**Finding the biaxial strain in the (10-10) plane that gives SrGaSiH (P3m1) a chosen density**

We seek the biaxial strain in the (10-10) plane at which SrGaSiH (P3m1) has a density of 3.967 g/cm³, to within 0.020 g/cm³, and we use MS2 in GPAW 26.7.0 to find it. Our calculations admit no settings other than -2.4, -1.2, 0, +1.2 and +2.4 %.

The search opens with a run at 0 %. It yields 4.111 g/cm³. So far the value is too high. Given that stretching a crystal usually lowers its density, the search turns to +2.4 %, where the calculation yields 3.963 g/cm³. After two runs, the setting +2.4 % yields 3.963 g/cm³ and so meets the target.